I looked for a crystal among 9 crystals of space group Imm2 that contain phosphorus with a shear modulus of 113 GPa, give or take 1 GPa. Each candidate was calculated in turn with r2SCAN in the unnamed code.

From earlier calculations I have the formation energy for every candidate:

```
candidate  formation energy (eV/atom)
AlGaInP3                      -0.5285
TiSnP2N6                      -0.5170
In3AsP2                       -0.3784
Al3AsP2                       -0.7063
TaNbP2                        -1.0637
CuSi2P3                       -0.2700
In3As2P                       -0.3845
Al3As2P                       -0.6686
In5AsP3N                      -0.2292
```

Earlier results for crystals of space group Imm2 that contain phosphorus show that those with a higher formation energy mostly have a lower shear modulus. I used this to guide the choice.

First candidate: Al3As2P, with 47 GPa.

To bring the value up I chose TaNbP2, with a lower formation energy (-1.0637 eV/atom). It gives 113 GPa.

That is close enough to 113 GPa, so the search ends with this crystal.